# WS2 (R3m): band gap against strain along [0001] under uniaxial stress

For WS2 (R3m), the band gap is to be brought to 1.018 eV within 0.008 eV by choosing the strain along [0001] under uniaxial stress. Runs use PBE+D3(BJ) in VASP 6.6.1. The available settings are -1, 0, +1 and +2 %, and no others.

The search begins at 0 %, which gives 0.916 eV. Too low. The direction is not yet known, so a second run is made at +2 %. It gives 1.017 eV. That meets the target of 1.018 eV within the tolerance, so no further runs are needed.